### Setting the mean nearest-neighbour distance of HfNb2VN4 (P2/m) by varying the biaxial strain in the (100) plane

The aim here is to find the biaxial strain in the (100) plane at which the mean nearest-neighbour distance of HfNb2VN4 (P2/m) comes to 2.1340 Å, within 0.0010 Å. Each step is an LDA calculation run in VASP. Since calculations could be done at -1.6, -0.8, 0, +0.8 and +1.6 % only, the question must be answered among these values.

We begin at −1.6 % and obtain 2.1212 Å. At present the result is too low. We know that stretching a crystal usually moves its atoms apart, and this points towards 0 %. That setting gives 2.1340 Å. That is close enough to 2.1340 Å, and the search stops after two runs.